## Finding the pressure that gives Cd3As2 (Pn-3m) a prescribed shortest interatomic distance

The question to be answered is at which pressure the shortest interatomic distance of Cd3As2 (Pn-3m) reaches 2.724 Å, within 0.002 Å. It is answered by calculations with PBEsol in the unnamed code. Only a limited set of settings is available for the calculations, namely -2, -1, 0, 0.3, 0.7, 1.5, 3, 5 and 7.5 GPa.

At 0 GPa, the calculation yields 2.742 Å. It is known that pressure usually brings the atoms closer together. With the current value too high, the setting is therefore moved to 0.3 GPa, and 2.737 Å is obtained.

If the last two points are joined by a straight line, the target is met at roughly 1.08 GPa. At 0.7 GPa, the nearest setting that can be used, the result is 2.731 Å. The linear estimate from the last two runs is about 1.17 GPa. Since 1.5 GPa is the nearest available setting, it is chosen, and it gives 2.719 Å. No setting meets the tolerance. The neighbouring settings 0.7 GPa and 1.5 GPa give results on either side of 2.724 Å, and the nearer of them, from 1.5 GPa, is 2.719 Å. Linear interpolation between the two places the target at about 1.17 GPa.

For reference, every run is summarized below in the order of execution.

```
pressure (GPa)  shortest distance (Å)
0                               2.742
0.3                             2.737
0.7                             2.731
1.5                             2.719
```